To find the biaxial strain in the (100) plane that brings the density of Ge9Sn (Imm2) to 5.52 g/cm³ (within 0.01 g/cm³), a series of r2SCAN calculations was run in GPAW 26.7.0. Only the following settings can be checked: -3, -2, -1 and 0 %.

A first calculation at 0 % returns 5.35 g/cm³.
The value so far is too low. Since stretching a crystal usually lowers its density, the next run moves to −2 %, which gives 5.52 g/cm³.
The result meets the target (5.52 g/cm³) within tolerance. Search complete.